Among 10 crystals of space group R3m, the search looks for a density of 5.6 g/cm³, within 0.1 g/cm³. Each candidate is calculated in turn with PBEsol in ABINIT.

The candidates and their known mean atomic masses:

| candidate | mean atomic mass (u) |
|---|---|
| AlBN2 | 16.45 |
| GaInSb2 | 107.02 |
| CdPbSeS | 107.66 |
| Al2AsP | 39.96 |
| Al3BAs4 | 48.93 |
| AlBAs2 | 46.91 |
| SrTiO3 | 36.70 |
| MgCdTe2 | 97.98 |
| AlBP2 | 24.93 |
| AlBSb2 | 70.33 |

Earlier results for crystals of space group R3m show that those with a higher mean atomic mass mostly have a higher density. This guides the choice here.

The search starts with AlBAs2, which gives 4.3 g/cm³. Below the target. A higher mean atomic mass is tried with AlBSb2 (70.33 u), which gives 5.0 g/cm³. The last two results, on a straight line, call for a mean atomic mass near 90.40 u. MgCdTe2 comes closest with 97.98 u and gives 4.8 g/cm³. The result for MgCdTe2 moved away from the target, against the rule of thumb. Mean atomic mass is not all that counts. The search goes on. To bring the value up, CdPbSeS follows, whose mean atomic mass of 107.66 u is higher. Result: 7.5 g/cm³. A straight line through the last two results puts the target at a mean atomic mass of about 100.85 u. Of those left, GaInSb2 comes nearest (107.02 u) and gives 5.6 g/cm³. This is the crystal that was sought, and the search ends.